## Controlling the lattice parameter a of GeO2 (rutile) through the pressure

A search was made for the pressure at which the lattice parameter a of GeO2 (rutile) equals 4.3940 Å to within 0.0020 Å, using r2SCAN+D3(BJ) as implemented in GPAW 26.7.0. Calculations are available only at 0, 1.5, 3 and 6 GPa, so the search is confined to these settings.

At 0 GPa, the initial run yields 4.4049 Å.

It is known that pressure usually shortens the lattice parameters. As the result so far was too high, the search continued with 1.5 GPa, yielding 4.3945 Å. This lies within the tolerance, and the search ended there.